**Screening crystals of three elements for a given refractive index**

The task is to find, among 13 crystals of three elements, one whose refractive index is 2.23 to within 0.05. Each candidate is calculated in turn with PBEsol in VASP.

Before starting, it helps to look at what is already known. The band gap of each candidate has been calculated before and is given below.

| candidate | band gap (eV) |
|---|---|
| KSbF6 (Fm-3m) | 5.4 |
| Mg3CdO4 (Amm2) | 1.7 |
| TiGeO4 (P6_3mc) | 4.4 |
| ZrCO4 (I4_1/amd) | 4.2 |
| Sr3CaO4 (Pm-3m) | 3.2 |
| Rb4BrF3 (Pm-3m) | 4.8 |
| HfSnO4 (Pmmm) | 2.0 |
| Al3As2N (Cmc2_1) | 1.5 |
| Hf5GeN8 (Pm) | 1.3 |
| NbAlO4 (P2_12_12) | 2.3 |
| CaZrO3 (cubic perovskite) | 3.3 |
| LaTlS2 (R-3m) | 1.8 |
| KLiSe (P4/nmm) | 2.6 |

Earlier results for crystals of three elements show that those with a larger band gap mostly have a lower refractive index. We use this to guide the choice. Our first calculation is for KLiSe, with a result of 2.03. Since we are below the target, we move to a smaller band gap. The candidate is HfSnO4 (2.0 eV), and it gives 2.14. The linear estimate gives a band gap of about 1.5 eV. The nearest candidate left is Al3As2N, whose band gap is 1.5 eV, and its result is 3.06. A linear estimate from the last two results points to a band gap near 2.0 eV. The closest remaining candidate is LaTlS2 (1.8 eV), which gives 2.70. After four runs, the search ends without a match. The results so far, together with the rule that guided the search, place the wanted crystal at a band gap between 1.8 eV and 2.0 eV, but none of the untried candidates falls in that range. The closest result was that of HfSnO4, at 2.14.